**Crystals of three elements screened for a target volume per atom**

This entry records the search for a crystal, among 10 crystals of three elements, with a volume per atom of 24.2 Å³, within 0.6 Å³. The volume per atom is calculated with PBEsol in the unnamed code, one candidate at a time.

The following table lists the candidates together with their mean atomic mass, which is already known.

```
candidate          mean atomic mass (u)
MgGa2Se4 (I-4)                       69
Cs2PtBr6 (Fm-3m)                    104
RbFe2Bi2 (I4/mmm)                   123
Sc3InN4 (Pmmm)                       38
Mn2P2O7 (C2/m)                       26
In2AuSn2 (C222)                     133
TlAgSe (Pnma)                       130
Sc3Sb2S (P-3m1)                      68
Mn5Ni4Pt3 (Pm)                       91
Sn4Se3S (Pmmm)                       93
```

Previous results for crystals of three elements suggest that the volume per atom is mostly larger when the mean atomic mass is higher, and the candidates are chosen accordingly.

Sc3Sb2S is taken as the starting candidate, and its volume per atom is found to be 21.8 Å³.

Too low. The search turns to Mn5Ni4Pt3, whose mean atomic mass of 91 u is higher, and finds 12.5 Å³.

Contrary to expectation, Mn5Ni4Pt3 gives a value further from the target. The mean atomic mass is evidently not the only factor, and the search proceeds. With the value too low, In2AuSn2 is chosen next for its higher mean atomic mass of 133 u. The calculation returns 24.4 Å³.

This lies within the tolerance around the target of 24.2 Å³, so this crystal is the one sought. The search required three runs.